To find a longitudinal speed of sound of 5.47 km/s, within 0.10 km/s, among 13 crystals of space group C2/m, we evaluate the candidates one at a time with MACE-MPA-0 in MACE. For every candidate, the mean atomic mass is available beforehand and appears in the table below.

| candidate | mean atomic mass (u) |
|---|---|
| Li3V2SbO6 | 28 |
| TiNbVN3 | 39 |
| Ba2PbBiO6 | 79 |
| Ba4TaGaO8 | 66 |
| PdPt3Si8 | 76 |
| Sc3GaN4 | 33 |
| Al4NiCu | 38 |
| V3IrO8 | 39 |
| AlGa4N5 | 38 |
| Ca3PbO4 | 49 |
| ZrHfTiN3 | 60 |
| WGeSn | 125 |
| Y4BiAsO4 | 70 |

The choice follows a trend from earlier results for crystals of space group C2/m: those with a higher mean atomic mass mostly have a lower longitudinal speed of sound. A calculation for Y4BiAsO4, the first candidate, yields 4.52 km/s. The result falls short of the target. We turn to a crystal with a lower mean atomic mass, TiNbVN3 with 39 u, and obtain 7.82 km/s. A linear estimate calls for a mean atomic mass of about 61 u. The nearest candidate still untried is ZrHfTiN3, at 60 u, and its result is 6.99 km/s. To bring the result down, the next candidate is Ba4TaGaO8, whose mean atomic mass of 66 u is higher. It gives 4.91 km/s. No untried candidate has a mean atomic mass between 60 u and 66 u, the range in which the results so far and the guiding rule place the wanted crystal. The search therefore ends here, after four runs. It comes closest to the target of 5.47 km/s with Ba4TaGaO8, at 4.91 km/s.